Using PBE+D3 in SIESTA, I compute the band gap of one candidate after another among 10 crystals of four elements until one is at 0.71 eV to within 0.09 eV.

I collected the mean nearest-neighbour distance of the candidates from earlier calculations:

| candidate | structure | mean nearest-neighbour distance (Å) |
|---|---|---|
| SiSnPb2O6 | R-3 | 2.025 |
| AlGa2InO6 | R3 | 1.953 |
| Si2GeSnO8 | Cmmm | 1.843 |
| AlGaIn2Sb4 | Cm | 2.727 |
| MgZnSiO4 | Imma | 1.800 |
| InAgTeS | I2_12_12_1 | 2.600 |
| BiSbTe2Se | R3m | 3.032 |
| BiSbTe2Se | P2/m | 3.041 |
| AlGaIn2N4 | Cm | 1.992 |
| MgZnSn2O6 | R3 | 2.065 |

I go by a trend among crystals of four elements: a larger mean nearest-neighbour distance usually comes with a smaller band gap. For AlGa2InO6, the first candidate, the result is 2.35 eV. The result is above the target, so I picked AlGaIn2Sb4, with a larger mean nearest-neighbour distance of 2.727 Å. Result: 0.00 eV. By a straight line through the last two points, the target lies at a mean nearest-neighbour distance of about 2.493 Å. Of the candidates left, InAgTeS is closest with 2.600 Å. It gives 0.36 eV. The result is below the target, so I picked MgZnSn2O6, with a smaller mean nearest-neighbour distance of 2.065 Å. Result: 1.66 eV. The search turns up nothing further. What I have so far, together with the rule behind the search, places the wanted mean nearest-neighbour distance between 2.065 Å and 2.600 Å. I have no untried candidate in that range. My closest result remains 0.36 eV, for InAgTeS.